For Al3Sb2As (P3m1), we search for the strain along [11-20] under uniaxial stress that yields a uniaxial stress of 2.3 GPa within 0.2 GPa, running PET-OMat-S calculations in UPET. Only the settings -3, -1.5, +1.5 and +3 % enter the calculations, so the answer must come from among them.

The search starts at -1.5 %, where the result is -1.3 GPa. The search now has a value that is too low. Because more stretching needs more tensile stress, it turns to +1.5 %, and this run produces 1.1 GPa.

The linear estimate from the last two runs points to about +3.0 %. We run the nearest available setting, +3 %, and obtain 2.2 GPa. The value now falls within the tolerance, which ends the search after three runs.